Matching a target minimum optical phonon frequency within crystals with the half-Heusler structure that contain antimony

We ask which of 9 crystals with the half-Heusler structure that contain antimony has a minimum optical phonon frequency of 102.2 cm⁻¹, within 4.0 cm⁻¹, and calculate the minimum optical phonon frequency one candidate at a time with PBEsol in SIESTA.

The following table collects the mean nearest-neighbour distance of the candidates, taken from earlier calculations.

```
candidate	mean nearest-neighbour distance (Å)
VFeSb	2.49
ZrRuSb	2.73
NbFeSb	2.56
TaFeSb	2.56
MgInSb	3.05
ZnAgSb	2.76
MgAgSb	2.82
MgHgSb	2.94
TaRuSb	2.66
```

Earlier work on crystals with the half-Heusler structure that contain antimony shows the minimum optical phonon frequency mostly falling as the mean nearest-neighbour distance rises, so candidates with a larger mean nearest-neighbour distance are expected to have a lower minimum optical phonon frequency.

The search starts with TaFeSb and yields 184.7 cm⁻¹.

Since the value lies above the target, we choose a larger mean nearest-neighbour distance and calculate MgHgSb (2.94 Å), which gives 105.2 cm⁻¹.

This crystal meets 102.2 cm⁻¹, and the search concludes.